### Which biaxial strain in the (100) plane brings Bi (Cmce) to the set mean nearest-neighbour distance

Target: a mean nearest-neighbour distance of 3.2958 Å for Bi (Cmce), within 0.0005 Å, to be reached by adjusting the biaxial strain in the (100) plane. Runs use PBEsol in VASP. Possible settings: -0.5, 0, +0.5 and +1 % only.

Starting at 0 %: 3.2925 Å. Stretching a crystal usually moves its atoms apart. With the current value too low, that points to +1 %, which gives 3.2993 Å. The last two runs give a linear estimate of about +0.49 %. Nearest available: +0.5 %, with 3.2957 Å. The search ends with this run, as the result lies within the tolerance.